Aim of these runs: find the share of Rh replaced by Al at which the Young's modulus of CuRhO2 (R-3m) comes to 187.5 GPa within 4.0 GPa. Method: PBEsol, program: VASP. My calculations are restricted to 0, 33.3, 66.7 and 100 %, so the answer has to come from those runs.

I start at 0 %, which gives 127.8 GPa. Result of the first run too low, and that run used the extreme setting at its end of the range. So I can only move one way. 33.3 % gives 149.8 GPa.

Taking the last two points as a straight line puts the target at roughly 90 %, so I go to 100 %, the nearest setting. It gives 215.0 GPa. Drawing a straight line through the last two results, I expect the target near 72 %. I run the closest setting, 66.7 %, and get 184.9 GPa. That is inside the tolerance, and I need no further runs.